## TaNbN2 (Pmm2): finding the biaxial strain in the (001) plane that gives a target volume per atom

At which biaxial strain in the (001) plane does the volume per atom of TaNbN2 (Pmm2) come to 11.116 Å³, within 0.020 Å³? We answered this with PBEsol calculations in Quantum ESPRESSO. Only 0, +1, +2 and +3 % are available as settings for the runs.

We started at +1 %. This gives 10.791 Å³.

The current result is too low. Because stretching a crystal usually gives it more volume, the search moved to +2 %, which gave 10.951 Å³.

From a straight line through the last two results, the target lies at about +3.0 %. At +3 %, the closest setting, the value is 11.110 Å³.

The search stops here, since the result matches 11.116 Å³ within the tolerance.